The target is a minimum direct gap of 6.225 eV for CsScTl2F6 (I4/m), with a tolerance of 0.030 eV. We vary the pressure and compute each setting with r2SCAN0 in VASP 6.6.1. The crystal structures stem from an earlier relaxation with r2SCAN. Runs are possible only at 0, 2, 4 and 8 GPa, and the search therefore stays within this set.

At 4 GPa, the first calculation yields 6.087 eV. This is too low, and one run does not show which way to go, so we make a second run at 0 GPa. It gives 6.389 eV. A linear estimate from the last two runs places the target near 2.2 GPa. We run at 2 GPa, the closest setting available, and obtain 6.226 eV. This is close enough to the target of 6.225 eV, and the protocol ends after three runs.